Runs with PET-OMAD-S in UPET 0.3.1 are used to find the biaxial strain in the (001) plane that brings the volume per atom of YSc5InN7 (Cm) to 11.64 Å³, within 0.03 Å³. The choice is limited to -2, -1, 0, +1 and +2 %, since runs are possible only there.

A first run at 0 % yields 11.79 Å³.

-1 % comes next and gives 11.63 Å³. It was chosen because the value so far is too high and stretching a crystal usually gives it more volume. The result is within the tolerance, and no further run is needed.